Among 9 crystals of four elements, we want one whose minimum direct gap comes to 2.25 eV, within 0.10 eV. The calculations use PBEsol in VASP, one candidate at a time. Here is the volume per atom for each candidate, as found in earlier calculations:

```
candidate   structure  volume per atom (Å³)
Ba2ZrHfO6       Fm-3m                 14.44
CaAg2GeO4       I-42m                 15.03
Mg2SiGeN4         I-4                 11.17
BeCd2Te2Se       P3m1                 28.26
SnPb4TeS4         R3m                 26.67
TiGe2SnO6        P4mm                 12.85
MgZrTlIr        F-43m                 17.98
BaHfAl2O6      P2_1/m                 13.69
NbTl3Se2S2       Fmm2                 28.38
```

Here is a helpful pattern from earlier results: among crystals of four elements, the minimum direct gap mostly falls as the volume per atom rises. So we let the volume per atom guide our choice.

The first candidate is TiGe2SnO6, which gives 2.43 eV.

Since the result is too high, the next candidate should have a larger volume per atom. We take BaHfAl2O6 (13.69 Å³) and get 2.26 eV.

This crystal meets the target of 2.25 eV, so no more candidates need to be checked. In total the search took two runs.